The task is to find the share of Se replaced by S at which GaAgHg2Se4 (I-42m) has a lattice parameter c of 11.149 Å, to within 0.030 Å. The calculations use HSE06 in VASP. The calculations can be set up for the following settings and no others: 0, 25, 50, 75 and 100 %.

We start at 75 % and obtain 11.285 Å. The result exceeds the target. A second run at 100 % is needed to see the trend, and it yields 11.150 Å. This meets the target of 11.149 Å within the tolerance, and the search stops.